I want to know at which strain along [0001] under uniaxial stress the band gap of La2O3 (P-3m1) comes to 4.237 eV, within 0.007 eV. To find out, I run r2SCAN calculations in Quantum ESPRESSO. For the structures themselves I relied on a prior relaxation with PBE. The settings at which I am able to carry out runs are -2, -1, 0, +1 and +2 %.

At 0 % the calculation gives 4.280 eV.

The value so far is too high, but I do not yet know which way to go. A second run at -1 % gives 4.238 eV. This is within the tolerance, so the search ends here.